**Search for a prescribed surface energy among films with (001) faces**

Which of 12 films with (001) faces has a surface energy of 0.838 J/m², within 0.040 J/m²? We calculate the surface energy one candidate at a time with PBE in GPAW. Previously calculated mean nearest-neighbour distances of the candidates are given below.

| candidate | crystal structure | film | mean nearest-neighbour distance (Å) |
|---|---|---|---|
| Ti5Te4(001) | I4/m | 7.4 Å | 2.73 |
| S(001) | Cmmm | 12.9 Å | 2.37 |
| SrSi2(001) | P4_332 | 6.6 Å | 2.64 |
| CdSnO3(001) | Pnma | 5.6 Å | 2.07 |
| ZrSiO4(001) | I4_1/a | 8.0 Å | 1.75 |
| NaMgAs(001) | P4/nmm | 14.4 Å | 2.85 |
| CuP2(001) | P2_1/c | 13.9 Å | 2.23 |
| PbS(001) | rock salt | 12.0 Å | 2.74 |
| SrCaGe(001) | Pnma | 13.8 Å | 3.09 |
| KNaSe(001) | Pnma | 8.8 Å | 2.97 |
| Co(001) | fcc | 7.0 Å | 2.45 |
| SiGeO4(001) | P2/c | 9.3 Å | 1.74 |

Among films with (001) faces, a larger mean nearest-neighbour distance has mostly gone with a lower surface energy in earlier results, and this guides the search.

1. We start with Co(001), whose surface energy comes out as 2.525 J/m².
2. Since the value lies above the target, we turn to SrCaGe(001), whose mean nearest-neighbour distance is larger at 3.09 Å. It gives 0.607 J/m².
3. A linear estimate places the target near a mean nearest-neighbour distance of 3.01 Å. The closest remaining candidate, KNaSe(001) at 2.97 Å, yields 0.296 J/m².
4. Contrary to the rule of thumb, KNaSe(001) moved the result away from the target. The mean nearest-neighbour distance alone does not decide, and the search goes on. Since the value lies below the target, we turn to SrSi2(001), whose mean nearest-neighbour distance is smaller at 2.64 Å. It gives 0.814 J/m².

This is the crystal sought, found after four runs.